We look for the biaxial strain in the (001) plane at which HfGeN2O (Cc) has a volume per atom of 16.891 Å³. A deviation of up to 0.010 Å³ is accepted. Each run is an HSE06 calculation with VASP 6.6.1. Runs are only possible at -1.5, -1, -0.5 and 0 %.

The first run, at 0 %, gives 16.969 Å³. The last result is too high. The relevant physics is that stretching a crystal usually gives it more volume. -0.5 % lies on the side this suggests. Its result is 16.885 Å³. This matches 16.891 Å³ within the tolerance. No further runs are needed. For exactly 16.891 Å³, interpolation gives a setting of about -0.464 %.